To find the share of Se replaced by Te at which PdPt3Se8 (R-3) has a mean nearest-neighbour distance of 2.555 Å (within 0.009 Å), I ran r2SCAN calculations in the unnamed code. Only 0, 37.5, 62.5, 87.5 and 100 % are available as settings for the runs.

At 62.5 %, the first calculation gives 2.652 Å. The result lies above the target, so a second point is needed to find the direction. At 87.5 % the value is 2.691 Å. Drawing a straight line through the last two results gives roughly 0 %. The next run is at 0 %, the nearest available setting, and gives 2.550 Å. This is close enough to 2.555 Å, and the search ends after three runs.

For reference, this is the full list of runs, in the sequence they were carried out:

| share replaced (%) | mean nearest-neighbour distance (Å) |
|---|---|
| 62.5 | 2.652 |
| 87.5 | 2.691 |
| 0 | 2.550 |